### Tuning CaCdAsI (Pmm2) to a set band gap through the strain along [001] under uniaxial stress

Search for CaCdAsI (Pmm2): at what strain along [001] under uniaxial stress is the band gap equal to 0.999 eV, within 0.005 eV? Each run is a PBEsol calculation in Quantum ESPRESSO. Runs are available only at 0, +1, +2 and +3 %.

At 0 %, the first run gives 1.032 eV. The first run used the setting at the end of the range, and its value was too high. Only settings on one side remain. The next run uses +1 % and gives 1.001 eV. That is close enough to 0.999 eV. Search done after two runs.